This section searches 8 crystals that contain niobium for a maximum atomic spin moment of 1.45 μB, with a tolerance of 0.10 μB. The maximum atomic spin moment is calculated for each candidate in turn, with LAK in VASP. Before these calculations, the structures were relaxed with a different method, r2SCAN. The following values of density of states near the Fermi level come from earlier calculations on the candidates.

| candidate | DOS within 0.2 eV of the Fermi level (states/eV per atom) |
|---|---|
| Sr2NbFeO6 (P4/mmm) | 0.100 |
| Ta2Nb2CrN5 (P-6m2) | 0.218 |
| NbVO4 (I-4m2) | 0.183 |
| Ba2NbRuO6 (P4/mmm) | 0.195 |
| Ba2NbFeO6 (P4/mmm) | 0.106 |
| Sr2NbRuO6 (P4/mmm) | 0.190 |
| TiNbO4 (I-4m2) | 0.415 |
| Ba2NbRuO6 (Fm-3m) | 0.335 |

For crystals that contain niobium, earlier results suggest that the maximum atomic spin moment is mostly smaller where the density of states near the Fermi level is higher. The choice of candidates follows this trend.

Starting with Sr2NbFeO6, the maximum atomic spin moment comes out at 4.13 μB. Since the value is too high, the search turns to a higher density of states near the Fermi level, choosing Ba2NbRuO6 (Fm-3m) (0.335 states/eV per atom). It gives 0.80 μB. That is too low, so a crystal with a lower density of states near the Fermi level comes next: Ta2Nb2CrN5, whose density of states near the Fermi level is 0.218 states/eV per atom. It gives 1.47 μB. This is the crystal the search was looking for, found after three runs.